For ZnCo2Si (P4/mmm), we look for the share of Zn replaced by Cd that brings the lattice parameter c to 6.5506 Å, within 0.0300 Å. Each setting is calculated with r2SCAN, using the unnamed plane-wave code. Only the following settings can be run: 0, 33.3, 66.7 and 100 %.

We start at 33.3 % and obtain 6.2576 Å. This is too low, and one run does not show which way to go, so a second run is made at 66.7 %. It gives 6.4382 Å. The linear estimate from the last two runs is about 87 %. The nearest setting that can be used is 100 %. It gives 6.5638 Å. The result falls within the tolerance. No further runs are needed.

All runs from this search are collected below in the order they were carried out.

| share replaced (%) | c (Å) |
|---|---|
| 33.3 | 6.2576 |
| 66.7 | 6.4382 |
| 100 | 6.5638 |